The question is which of 10 crystals of space group Pmmm has a density of states near the Fermi level of 0.57 states/eV per atom, within 0.02 states/eV per atom. I answer it by calculating the candidates one after another with PBE in CP2K 2026.2. All structures were relaxed beforehand with r2SCAN, and I kept them fixed for the calculations reported here. Here is the mean atomic mass of every candidate, known in advance.

| candidate | mean atomic mass (u) |
|---|---|
| HfTi2V2Si3 | 57.5 |
| MgZnHg2O4 | 69.4 |
| HfTi3Si4 | 54.3 |
| Ti2NbVSi4 | 44.0 |
| Hg3SnTe2Se2 | 141.7 |
| TiAl2W | 71.4 |
| HfTi2NbSi4 | 59.9 |
| Ti2V2PdSi3 | 48.5 |
| Ti3NbSi4 | 43.6 |
| Ti2V2Si3Ge | 44.3 |

To choose the next candidate, I relied on earlier results for crystals of space group Pmmm: in these, a higher mean atomic mass mostly comes with a lower density of states near the Fermi level. The first calculation, for TiAl2W, gives 0.52 states/eV per atom. Since the result is too low, I moved to HfTi2NbSi4, whose mean atomic mass is lower at 59.9 u. The result is 0.57 states/eV per atom. This crystal meets the target of 0.57 states/eV per atom, and I stopped the search here.